**Finding the biaxial strain in the (0001) plane that gives MgFe4NiO8 (R3m) a chosen band gap**

We want the biaxial strain in the (0001) plane that brings the band gap of MgFe4NiO8 (R3m) to 0.662 eV. A deviation of up to 0.005 eV is accepted. The runs use r2SCAN, in GPAW. Calculations can be run at -2.4, -1.6, -0.8 and 0 %, and at no other setting.

To begin, we take 0 %. This yields 0.730 eV. Starting at an extreme setting gave a value that was too high. Only one direction is now open. The next run uses -0.8 % and returns 0.696 eV. From the last two runs, a linear estimate gives roughly -1.60 %. The closest setting we can use is -1.6 %. There the value is 0.661 eV. This is within the tolerance, so the search ends.